The question is at which share of Sr replaced by La the lattice parameter a of Sr3In (Fm-3m) reaches 8.74 Å. A tolerance of 0.03 Å is allowed. Calculations with RPBE in SIESTA answer it. We can run the calculation at 0, 33.3, 66.7 and 100 %, and at no other setting.

The search begins at 66.7 %. This gives 8.40 Å.

The value lies below the target. The direction is not yet known. So we try 0 %, which gives 8.75 Å.

That lies within the tolerance. The search took two runs.

For exactly 8.74 Å, interpolation gives a setting of about 1.9 %.